We wish to determine the share of Ni replaced by Pd for which CoNi3Si8 (Pmmm) has a formation energy of -0.455 eV/atom, allowing a tolerance of 0.007 eV/atom. Each trial is a calculation with PBEsol, carried out in VASP. Runs may be carried out at 0, 33.3, 66.7 and 100 %, and at no other settings.

A first calculation at 0 % gives a value of -0.515 eV/atom. The first run was placed at one end of the range of settings, and its result came out too low. Only settings on one side are left to try, so the search moves to 33.3 %, which gives -0.455 eV/atom. This lies within the tolerance of the target, and the search ends here after two runs.